For Ti (bcc), the pressure is sought at which the volume per atom equals 16.78 Å³ to within 0.04 Å³. The calculations use PBE in Quantum ESPRESSO. Runs may be made at 0, 1.5, 3 and 6 GPa. No other settings are possible.

The search begins at 0 GPa, with a result of 17.26 Å³. As pressure lowers the volume per atom, and the present result is too high, the setting 3 GPa lies on the appropriate side. Its run gives 16.80 Å³. This agrees with the target of 16.78 Å³ within the tolerance. The search stops.